At which pressure does the lattice parameter a of FeNi2Ir (Pmm2) come to 3.574 Å? The answer is found by calculations with CHGNet 0.3.0 in the chgnet package. A deviation of up to 0.004 Å is accepted. The available settings are limited to 0, 3, 6 and 12 GPa.

The starting setting is 0 GPa. The calculated value there is 3.611 Å. The current value is too high. It is known that pressure usually shortens the lattice parameters. The search therefore moves to 6 GPa, which gives 3.573 Å. The result matches the target of 3.574 Å within the tolerance. No further runs are needed. Interpolation gives about 5.84 GPa as the setting for exactly 3.574 Å.